We looked for the share of Bi replaced by Sc at which the lattice parameter c of Bi2SO2 (I4/mmm) comes to 11.15 Å, give or take 0.04 Å. All runs were done with MACE-MPA-0 in MACE. Runs exist for 0, 25, 50, 75 and 100 % and for no other settings.

The search begins at 25 %, with a result of 11.82 Å. The target is lower than that, but one point isn't enough to know which way to go. A run at 50 % gives 11.63 Å. That moved toward the target but fell short, so we continue to 75 % and get 11.35 Å. A linear estimate from the last two runs points to about 93 %. We use 100 %, the closest setting available, and get 11.14 Å. That counts as a match for the target, and the search ends here after four runs.

To keep track, the runs above are listed again in the table, in the same order in which they were made.

| share replaced (%) | c (Å) |
|---|---|
| 25 | 11.82 |
| 50 | 11.63 |
| 75 | 11.35 |
| 100 | 11.14 |